At which share of Si replaced by Ge does the lattice parameter c of VCo2Si2 (I4/mmm) come to 9.8006 Å, within 0.0200 Å? To answer this, r2SCAN calculations are run in the unnamed plane-wave code at several settings. Runs are available only at the following settings: 0, 25, 50, 75 and 100 %.

The search starts at 25 %, where the result is 9.7293 Å. This is below the target, and a single run does not show which way to move, so a second run is made at 0 %. It gives 9.6614 Å. A linear estimate from the last two results places the target near 51 %. The next run is therefore at 50 %, the closest setting available, and it gives 9.8107 Å. That is close enough to the target of 9.8006 Å, and the search stops after three runs.